## Share of Li replaced by Na as a handle on the lattice parameter a of LiH (rock salt)

Which share of Li replaced by Na gives LiH (rock salt) a lattice parameter a of 4.24 Å, within 0.04 Å? Calculations with PBEsol in Quantum ESPRESSO 7.5 will tell us. Our options for the calculation are 0, 25, 50, 75 and 100 %. Any answer has to be one of these.

The first run, at 0 %, gives 3.98 Å. Look at where we started: an end of the range, and the value was already too low. Only one direction is left, so we go to 25 %, which gives 4.25 Å. Here the result is inside the tolerance, and the search is done after two runs. An interpolation between the runs gives about 24.1 % as the setting for exactly 4.24 Å.